Among 12 crystals that contain sulfur, we look for one with a density of 4.860 g/cm³, within 0.200 g/cm³. The density is calculated with SevenNet-0+D3(BJ) using SevenNet, for one candidate after another. We start from the mean atomic mass, which is known for all candidates. It is listed here:

| candidate | structure | mean atomic mass (u) |
|---|---|---|
| ZnGa2Se2S2 | Cmm2 | 61 |
| Sb2S3 | R-3m | 68 |
| In4TeSeS2 | P3m1 | 91 |
| ZrHf2Se4S2 | Cm | 92 |
| ZrSnSe3S | Cm | 80 |
| HfPtS4 | P2/m | 84 |
| Al4Se3S | P3m1 | 47 |
| Mo2TeSeS2 | Pm | 77 |
| Li8Ge2SO7 | Pm | 19 |
| ZrSnS4 | P2/m | 56 |
| Hf3Se2S4 | P-3m1 | 91 |
| CS2 | Pnma | 25 |

Earlier results for crystals that contain sulfur show that those with a higher mean atomic mass mostly have a higher density, and this guides the choice of candidates.

Our first choice is CS2, and its density turns out to be 1.474 g/cm³.

That is too low, so the next candidate should have a higher mean atomic mass: Mo2TeSeS2, at 77 u. It gives 6.397 g/cm³.

Joining the last two results with a straight line points to a mean atomic mass near 61 u. The closest remaining candidate is ZnGa2Se2S2, at 61 u, which yields 4.580 g/cm³.

A straight line through the last two results puts the target at a mean atomic mass of about 63 u. Of the remaining candidates, Sb2S3 comes nearest, with 68 u, and gives 4.776 g/cm³.

With this result the search ends: this crystal is the one that was looked for.